The biaxial strain in the (0001) plane at which the density of GaInSb2 (R3m) reaches 5.41 g/cm³ within 0.02 g/cm³ is sought. It is determined by PET-OMat-S calculations with UPET. Only -2, -1, 0, +1 and +2 % are supported as settings for new runs.

The first run, at 0 %, gives 5.33 g/cm³.

It is known that stretching a crystal usually lowers its density. With the current value too low, -1 % was therefore chosen next, and 5.41 g/cm³ was obtained. This result lies within the tolerance of the target value, so no further runs were made.